We have 9 crystals of space group Cm that contain sulfur and want the one whose density is 5.58 g/cm³, give or take 0.20 g/cm³. Using PBE+D3(BJ) in GPAW 26.7.0, we compute the density candidate by candidate. Here are the candidates with their known mean atomic mass:

| candidate | mean atomic mass (u) |
|---|---|
| Si2Se3S | 54 |
| GaIn5Se5S | 89 |
| ReMo2S6 | 63 |
| Ga7InSe4S4 | 65 |
| TaMoS4 | 68 |
| W4Se3S5 | 94 |
| Ge2Se3S | 69 |
| W4Se7S | 110 |
| SnSeS | 77 |

The choice is guided by earlier results for crystals of space group Cm that contain sulfur, in which those with a higher mean atomic mass mostly have a higher density.

1. First up is Si2Se3S, with a density of 3.44 g/cm³.
2. Since the result is below the target, we pick SnSeS, with a higher mean atomic mass of 77 u. Result: 5.30 g/cm³.
3. That is too low, so next we take a crystal with a higher mean atomic mass: GaIn5Se5S, whose mean atomic mass is 89 u. It gives 5.32 g/cm³.
4. The value is too low. Going to a higher mean atomic mass, the next candidate is W4Se3S5 at 94 u, giving 8.60 g/cm³.

Let's close this search. Our rule and the runs so far tell us the right crystal should sit between 89 u and 94 u in mean atomic mass. There is no remaining candidate in that interval. Of everything we computed, GaIn5Se5S came closest, with 5.32 g/cm³.